**Searching crystals of two elements for a target estimated Vickers hardness**

This search asks which of 8 crystals of two elements reaches an estimated Vickers hardness of 3.8 GPa, within 0.1 GPa. The estimated Vickers hardness is computed for a single candidate at each step, with PW91 in SIESTA. The table below lists the formation energy for every candidate, taken from earlier calculations.

```
candidate,structure,formation energy (eV/atom)
InN,zinc blende,-0.050
InAs,zinc blende,-0.269
Si3Ge5,P-43m,0.025
SiSn,zinc blende,0.152
SiSn,P3m1,0.131
Ge5C3,P-43m,0.653
InP,zinc blende,-0.247
SiSn,wurtzite,0.168
```

Earlier results for crystals of two elements show that those with a higher formation energy mostly have a higher estimated Vickers hardness. We use this to guide the choice.

Our first calculation is for InN, and it gives an estimated Vickers hardness of 7.1 GPa. Too high. We move to InAs, whose formation energy is lower at -0.269 eV/atom, and get 3.8 GPa. This is close enough, so the search ends with this crystal after two runs.